Which biaxial strain in the (010) plane gives LaCuTeS (P2_1/c) a strain normal to the plane of 1.1 % within 0.1 %? Calculations with PBEsol in VASP answer this. Runs are restricted to -1.5, -0.75, +0.75 and +1.5 %, with no intermediate settings possible.

A first calculation at +0.75 % returns -0.5 %.

Because a crystal that is stretched in a plane usually gets thinner across it, a value that is too low points to -1.5 % as the next setting. That run gives 1.1 %.

This is within the tolerance, so the search ends after two runs.